This memo describes a search for the biaxial strain in the (100) plane at which Ba4BiAs (Cmcm) has a density of 5.37 g/cm³, with a tolerance of 0.01 g/cm³. The calculations use PBE in Quantum ESPRESSO 7.5. Only the following settings can be evaluated: 0, +0.75, +1.5 and +2.25 %.

The search begins at +2.25 %, which gives 5.25 g/cm³. The value so far is too low. Since stretching a crystal usually lowers its density, the next run uses +0.75 %, which gives 5.37 g/cm³. The result is close enough to the target, and the search stops after two runs.